A target maximum zone-centre phonon frequency without LO shift among crystals that contain oxygen

Calculations with PET-OMAD-S, run in UPET, are used here to find which of 11 crystals that contain oxygen has a maximum zone-centre phonon frequency without LO shift of 277 cm⁻¹, within a tolerance of 20 cm⁻¹, testing one candidate at a time. The table below gives the mean nearest-neighbour distance for each candidate, taken from earlier calculations.

```
candidate          mean nearest-neighbour distance (Å)
ScNbO4 (P2/c)                                     1.94
LaScO3 (P-6m2)                                    2.20
K2O (rutile)                                      2.64
YTaO4 (I4_1/amd)                                  1.92
SnO2 (R32)                                        1.94
LiNbO2 (P6_3/mmc)                                 2.11
SiO2 (P4_32_12)                                   1.62
Nb2Pb3O8 (C2)                                     1.98
NaLiCo2O4 (Pmm2)                                  1.93
Ba2PbO4 (I4/mmm)                                  2.27
ScPO4 (I4_1/amd)                                  1.65
```

The choice of candidates is guided by what earlier results show for crystals that contain oxygen: a larger mean nearest-neighbour distance usually comes with a lower maximum zone-centre phonon frequency without LO shift.

1. The first candidate is Nb2Pb3O8, whose maximum zone-centre phonon frequency without LO shift comes out at 790 cm⁻¹.
2. Too high, so we move to a larger mean nearest-neighbour distance. The choice is K2O, whose mean nearest-neighbour distance is 2.64 Å, and its result is 269 cm⁻¹.

With this, the target of 277 cm⁻¹ is met within the tolerance, and the search among the crystals is over.